# Search among films with (11-20) faces for a target ionisation energy

This section searches 12 films with (11-20) faces for an ionisation energy of 4.8 eV ± 0.1 eV. Calculations use rev-vdW-DF2 in CP2K 2026.2, one candidate at a time. Before the property calculations, each structure was relaxed with PBEsol.

Values of the band gap, known from earlier calculations, are:

| candidate | crystal structure | film | band gap (eV) |
|---|---|---|---|
| CdHgTeSe(11-20) | R3m | 8.9 Å | 0.782 |
| In5As2P3(11-20) | R3m | 8.4 Å | 1.059 |
| Ga3AlN4(11-20) | P3m1 | 4.7 Å | 1.385 |
| Al2SbAs(11-20) | P3m1 | 8.4 Å | 1.325 |
| Al3InSb3As(11-20) | R3m | 13.0 Å | 0.370 |
| Al2GaAs2P(11-20) | P3m1 | 5.9 Å | 0.348 |
| Al2AsP(11-20) | R3m | 7.9 Å | 1.288 |
| CaScTlN2(11-20) | R3m | 6.8 Å | 1.259 |
| SiGe3Sn2(11-20) | P3m1 | 6.3 Å, H-capped | 1.225 |
| Pb3SeS2(11-20) | P-3m1 | 8.4 Å | 1.166 |
| Zn3Hg2S5(11-20) | R3m | 5.9 Å | 1.778 |
| NaTaO3(11-20) | R3c | 8.2 Å | 2.916 |

The choice of the next candidate follows a trend seen in earlier results for films with (11-20) faces: a larger band gap mostly comes with a higher ionisation energy. The first candidate is NaTaO3(11-20). Its ionisation energy is 6.8 eV. Since the value is above the target, SiGe3Sn2(11-20) is chosen for its smaller band gap (1.225 eV). Result: 4.8 eV. Search complete: this crystal meets 4.8 eV.